Search over biaxial strain in the (001) plane for a target volume per atom of K2Au3 (Immm)

The aim was to find the biaxial strain in the (001) plane at which the volume per atom of K2Au3 (Immm) reached 28.46 Å³, within 0.06 Å³. Each run was an r2SCAN calculation in GPAW 26.7.0. No runs were possible at settings other than 0, +1.2, +2.4 and +3.6 %.

A first run was made at +2.4 %, giving 28.03 Å³.
The last value was too low. The next setting, +3.6 %, was taken from the side indicated by the fact that stretching a crystal usually gives it more volume, and the run gave 28.44 Å³.
That value was close enough to 28.46 Å³, and the search stopped there, having taken two runs.